Objective: the pressure at which Nb3Sb2 (R-3m) has a lattice parameter a of 5.7820 Å, to within 0.0020 Å. Method: r2SCAN+D3(BJ)-ATM as implemented in the unnamed code. Calculations are available only at the following settings: 0, 1, 2 and 4 GPa.

The first run, at 0 GPa, gives 5.8291 Å. The result so far is too high. Given that pressure usually shortens the lattice parameters, 1 GPa is chosen next and yields 5.8164 Å. The linear estimate is 3.7 GPa. The nearest setting, 4 GPa, is calculated next and gives 5.7813 Å. As this is within tolerance of the target value, no further runs are needed.